Adjustment of thickness of a hydrogen-capped film with (111) faces toward a set band gap for C (diamond)

This search sought the thickness of a hydrogen-capped film with (111) faces giving C (diamond) a band gap of 8.26 eV, within 0.03 eV. All runs used non-SCC DFTB+LJ with DFTB+. Runs were possible only at 6.2, 8.2, 10.3 and 12.3 Å.

The first run, at 6.2 Å, gave 8.57 eV.

An initial value above the target, obtained at the limit of the range, left settings on only one side to try. Next was 8.2 Å: 8.27 eV. That met the target of 8.26 eV within the tolerance, which closed the search.